This section determines the biaxial strain in the (100) plane at which the mean nearest-neighbour distance of Sr2Pd4SbAs2P (P4mm) reaches 2.7136 Å, within 0.0007 Å. The answer is obtained from PBE calculations in VASP. The available runs are restricted to the settings 0, +0.8, +1.6 and +2.4 %.

Starting at 0 %, the calculation returns 2.6996 Å. It is known that stretching a crystal usually moves its atoms apart. With the present value too low, the appropriate next setting is +0.8 %, and it gives 2.7058 Å. A straight line through the last two runs reaches the target at about +1.81 %. The nearest available setting is +1.6 %, which gives 2.7098 Å. A linear estimate from the last two runs places the target near +2.36 %. The closest setting available, +2.4 %, yields 2.7136 Å. The result agrees with the target of 2.7136 Å within the tolerance, so no further run is needed.